Using r2SCAN in GPAW, we calculate the density of Ge2SnO6 (C2) at several settings of the share of O replaced by S, looking for the one that gives 4.517 g/cm³ within 0.060 g/cm³. Runs are available at 0, 33.3, 66.7, 83.3 and 100 % and at no other settings.

Starting at 66.7 %, the calculation returns 3.582 g/cm³. Since the value is too low and one run gives no direction, we probe at 0 %. This gives 4.536 g/cm³. With 4.536 g/cm³ at 0 %, the target is met, and the search is done after two runs. If we interpolate between our runs, the setting that gives exactly 4.517 g/cm³ is about 1.3 %.